A crystal with a chosen maximum atomic spin moment from among crystals of space group P-4m2

The question here is which of 13 crystals of space group P-4m2 has a maximum atomic spin moment of 1.19 μB, within 0.10 μB. The maximum atomic spin moment is calculated with PBEsol in the unnamed plane-wave code, for one candidate at a time.

As a starting point, the following table lists the density of states near the Fermi level for each candidate, as known from earlier calculations.

```
candidate,DOS within 0.2 eV of the Fermi level (states/eV per atom)
Co2CuAg3Sn2,0.7
Fe3C2F,0.6
Co3Ni3Ru2,1.6
FeCo3Ni3Pt,1.0
AlRuN2,0.6
V2AgSb3,0.6
V3Fe3Co2,0.8
MnCo4Ni3,1.2
Mn2Co3Ni3,1.4
Mn3FeNi3Pt,1.1
Sm2AgAuSb4,2.2
FeNi3Pd3Pt,1.1
TiNbO4,0.7
```

For crystals of space group P-4m2, earlier results suggest a simple guide: a higher density of states near the Fermi level usually comes with a larger maximum atomic spin moment. The choice of candidates follows this rule.

Taking FeNi3Pd3Pt as the first candidate, we obtain a maximum atomic spin moment of 3.01 μB.

This is too high, so a crystal with a lower density of states near the Fermi level comes next: Fe3C2F, whose density of states near the Fermi level is 0.6 states/eV per atom. It gives 1.13 μB.

This meets the target 1.19 μB within the tolerance, and the search among the crystals concludes after two runs.